## Finding a crystal with a wanted minimum direct gap among crystals of four elements

Which of 12 crystals of four elements has a minimum direct gap of 0.48 eV, within 0.07 eV? We calculate the minimum direct gap for one candidate at a time with rev-vdW-DF2 in Quantum ESPRESSO 7.5.

Each candidate's volume per atom, taken from earlier calculations:

| candidate | structure | volume per atom (Å³) |
|---|---|---|
| BeCdH2F2 | Cmmm | 12.45 |
| InGe2SbS5 | P3m1 | 21.82 |
| Sc6Sn3Te11Se | Cm | 30.27 |
| TiSn2Se3S3 | P3m1 | 23.27 |
| NbReW2Se8 | Pmm2 | 20.79 |
| HfSnSeS3 | P3m1 | 23.33 |
| Hf2PtSn2S10 | P3m1 | 21.80 |
| TiSn3Se5S3 | P3m1 | 24.19 |
| Ge2Sb4Te5Se3 | Cm | 29.20 |
| YGe2SbTe5 | P3m1 | 30.27 |
| Zr2Sn3Se5S5 | P3m1 | 24.49 |
| AlB3AsN3 | Imm2 | 11.87 |

Earlier results on crystals of four elements show volume per atom and minimum direct gap moving in opposite directions in most cases. So a larger volume per atom points to a smaller minimum direct gap.

InGe2SbS5 is tried first. Its minimum direct gap is 0.71 eV. Since the value is too high, the next candidate has a larger volume per atom. That is HfSnSeS3, with 23.33 Å³. Its result is 1.41 eV. The rule of thumb failed for HfSnSeS3. Its result is further from the target, so volume per atom is not the whole story. The search continues. Since the value is too high, the next candidate has a larger volume per atom. That is Ge2Sb4Te5Se3, with 29.20 Å³. Its result is 0.42 eV. This crystal fits. No further candidate is needed.